To find which of 14 crystals with the rock-salt structure has a volume per atom of 31.44 Å³ within 0.90 Å³, candidates are calculated one at a time with B3LYP in VASP. Below, each candidate is listed with its mean atomic mass, which is known beforehand.

```
candidate	mean atomic mass (u)
AlN	20.49
InTe	121.21
PbS	119.63
CdSe	95.69
LiCl	21.20
BaS	84.70
CdS	72.23
BeTe	68.31
HfB	94.65
KCl	37.27
ZrB	51.02
MnO	35.47
PbSe	143.09
EuS	92.01
```

The choice is guided by a trend seen in earlier results for crystals with the rock-salt structure: those with a higher mean atomic mass mostly show a larger volume per atom.

For the first candidate, HfB, the result is 14.34 Å³.

Since the value is too low, the search turns to a higher mean atomic mass, choosing PbSe (143.09 u). It gives 31.15 Å³.

Since the value is within the tolerance, this crystal is the answer, and no further crystals need to be checked.